The task is to find the pressure that brings the lattice parameter b of SiGeO4 (Fmmm) to 12.4767 Å, within 0.0300 Å, with r2SCAN calculations in VASP. No settings other than 0, 4, 8, 12 and 16 GPa were accessible to the calculations.

The search starts at 0 GPa, which gives 12.8169 Å. The value so far is too high. Since pressure usually shortens the lattice parameters, the next setting is 8 GPa, which gives 12.4738 Å. The search thus ends after two runs, the target of 12.4767 Å being met within the tolerance.